You wanted to know what pressure brings the Drude plasma energy of TiAl3 (I4/mmm) to 4.388 eV, give or take 0.007 eV. I ran PBEsol calculations in the unnamed code to find out. Bear in mind that the only settings available for runs are 0, 3, 6 and 9 GPa.

At 0 GPa, the starting point, the result was 4.245 eV. The opening run took the setting at one limit of the range and fell short. Every remaining candidate therefore lay on one side, and 3 GPa came next, giving 4.297 eV. A linear estimate from the last two points puts the target at roughly 8.3 GPa, so the next run was at 9 GPa, the closest available setting, giving 4.390 eV. That falls within the tolerance, so no further runs were needed.